# Search over share of Sb replaced by P for the target maximum zone-centre vibration frequency of AlSb (zinc blende)

The goal is the share of Sb replaced by P that brings the maximum zone-centre vibration frequency of AlSb (zinc blende) to 365.17 cm⁻¹, with a tolerance of 5.00 cm⁻¹. The runs use PBEsol in GPAW. We can run calculations only at 0, 25, 50, 75 and 100 %.

At 100 %, the first calculation yields 434.65 cm⁻¹.

The first run uses a setting at the end of the available range and gives a value that is too high. Only settings on one side remain, so the next run uses 75 %, which gives 405.15 cm⁻¹.

A linear estimate from the last two runs puts the target near 41 %. We run at 50 %, the closest available setting, and obtain 385.22 cm⁻¹.

The last two runs, joined by a straight line, point to roughly 25 %. At 25 %, the nearest available setting, the result is 364.15 cm⁻¹.

This lies within the tolerance of the target, so the search ends here.